Finding the shear strain between [110] and [001] at which TaCo2Ir (P4/mmm) has the desired mean nearest-neighbour distance

For TaCo2Ir (P4/mmm), the shear strain between [110] and [001] is sought at which the mean nearest-neighbour distance equals 2.6325 Å to within 0.0020 Å. The calculations use PET-OMat-S in UPET. The runs are restricted to the settings 0, +1.12, +2.25 and +3.38 %. Intermediate values cannot be computed.

Starting at 0 %, the result is 2.6425 Å.

Since the first run was made at an extreme setting and returned a value that was too high, the search can continue in one direction only. The next run used +1.12 % and gave 2.6320 Å.

This agrees with the target of 2.6325 Å within the tolerance. The search stops.

An interpolation between the runs places the exact target of 2.6325 Å at about +1.07 %.